In this exercise, the biaxial strain in the (001) plane is varied until the mean nearest-neighbour distance of AgIrRu2 (Pmm2) lies within 0.001 Å of 2.634 Å. The mean nearest-neighbour distance is calculated with PET-OMAD-S in UPET. Keep in mind that calculations are possible at -1, -0.5, 0, +0.5 and +1 % only.

The first run, at 0 %, gives 2.644 Å.

So far the result is too high, and it is known that stretching a crystal usually moves its atoms apart. The search therefore continues with −1 % and obtains 2.632 Å.

The target lies between the results at −1 % and 0 %, so the next run is at −0.5 %, between the two. It gives 2.639 Å.

Between the neighbouring settings −1 % and −0.5 %, the results bracket 2.634 Å, yet both miss the tolerance. Of the two, −1 % comes closest with 2.632 Å. Interpolating linearly, the target would be reached near −0.86 %.

The table below lists every run described above, in the order in which they were made.

```
strain (%)  mean nearest-neighbour distance (Å)
0                                         2.644
−1                                        2.632
−0.5                                      2.639
```